### Finding the pressure at which Al2Au (antifluorite) reaches a target volume per atom

The question: at which pressure does the volume per atom of Al2Au (antifluorite) reach 17.329 Å³, within 0.100 Å³? We answer it with PET-OMat-S calculations in UPET. Only 0, 4, 8, 12 and 16 GPa can be used as settings.

Starting at 4 GPa gives 17.861 Å³. The current result is too high. We know that pressure lowers the volume per atom. So we move to 12 GPa. The result there is 16.790 Å³.

The last two runs define a straight line. It meets the target at roughly 8.0 GPa. At 8 GPa, the nearest setting, we get 17.334 Å³. This is within the tolerance. The search ends after three runs.